This section looks for the biaxial strain in the (010) plane that brings the density of Li4Cu3Au3Ge2 (Cm) to 7.75 g/cm³ within 0.02 g/cm³. Each run is a PBE calculation in GPAW. You can pick from 0, +1.2, +2.4 and +3.6 %, and no other settings are possible for the runs.

At 0 %, our first calculation gives 7.87 g/cm³. A value that is too high has to be corrected, and because stretching a crystal usually lowers its density, the correction means going to +2.4 %. That run gives 7.64 g/cm³. Drawing a straight line through the last two results, the target lies near +1.3 %. The nearest available setting, +1.2 %, gives 7.75 g/cm³. This is within the tolerance of the target, so the search stops here.

Below is the full list of runs, kept in the order in which they were made.

```
strain (%)  density (g/cm³)
0                      7.87
2.4                    7.64
1.2                    7.75
```